Which of the crystals that contain aluminium meets a set band gap

We search 13 crystals that contain aluminium for one with a band gap of 3.54 eV, within 0.10 eV, computing candidates one by one with AM05 in VASP 6.6.1. Geometries were relaxed with PBE before the runs reported here.

The candidates and their known mean atomic masses are as follows.

```json
[
  {"candidate": "Li4AlGa2InO8", "structure": "C2", "mean atomic mass (u)": 27},
  {"candidate": "LaAl2GaO6", "structure": "R3", "mean atomic mass (u)": 36},
  {"candidate": "AlIn2Cu3O6", "structure": "C2/m", "mean atomic mass (u)": 45},
  {"candidate": "ScAlN2", "structure": "P3m1", "mean atomic mass (u)": 25},
  {"candidate": "AlGaIn6Sb4As4", "structure": "Pm", "mean atomic mass (u)": 98},
  {"candidate": "Al2CoNi", "structure": "P4/mmm", "mean atomic mass (u)": 43},
  {"candidate": "La3Ti3Al2C2", "structure": "P4mm", "mean atomic mass (u)": 64},
  {"candidate": "BaTiAl2O6", "structure": "R32", "mean atomic mass (u)": 34},
  {"candidate": "Lu4NbAlO10", "structure": "Cc", "mean atomic mass (u)": 61},
  {"candidate": "Mn3AlC", "structure": "Pm-3m", "mean atomic mass (u)": 41},
  {"candidate": "AlFeBi2O6", "structure": "R3", "mean atomic mass (u)": 60},
  {"candidate": "Al5GaAs6", "structure": "Cm", "mean atomic mass (u)": 55},
  {"candidate": "Al2SiGeO7", "structure": "Cm", "mean atomic mass (u)": 24}
]
```

Earlier results for crystals that contain aluminium show that those with a higher mean atomic mass mostly have a smaller band gap. This guides the choice of candidates.

We start with BaTiAl2O6, which gives 1.57 eV.

Below target, so we choose a lower mean atomic mass. Al2SiGeO7 (24 u) gives 3.50 eV.

Here the search ends, since this is the crystal that was looked for.